Here we look for a crystal among 10 crystals that contain arsenic with an effective hole mass of 0.214 mₑ, within 0.007 mₑ, calculating the effective hole mass with PBE in VASP candidate by candidate.

Earlier calculations already give the minimum direct gap for every candidate, as listed here.

| candidate | structure | minimum direct gap (eV) |
|---|---|---|
| Al4AsP3 | P-43m | 1.3 |
| Al7As4P3 | C2 | 1.7 |
| Al4Sb2AsP | P1 | 0.7 |
| Al2In2AsP3 | R3m | 1.2 |
| Al2InAsP2 | Cm | 1.6 |
| Al4As3P | R3m | 1.9 |
| Ba2TaAsO6 | Fm-3m | 2.4 |
| Al5GaSb2As4 | P1 | 0.8 |
| AlGa5As6 | C222 | 0.4 |
| KCa4AsO3 | P-6m2 | 1.6 |

In earlier results for crystals that contain arsenic, the ones with a larger minimum direct gap mostly had a larger effective hole mass as well. This serves as a guide for the search.

A first calculation for Al7As4P3 yields an effective hole mass of 0.284 mₑ.

That is above the target. Next comes Al2InAsP2, with a smaller minimum direct gap of 1.6 eV, and it gives 0.248 mₑ.

That is too high, so the next candidate has a smaller minimum direct gap: Al2In2AsP3, with 1.2 eV. It gives 0.210 mₑ.

This is the crystal that was being looked for, so the search ends here.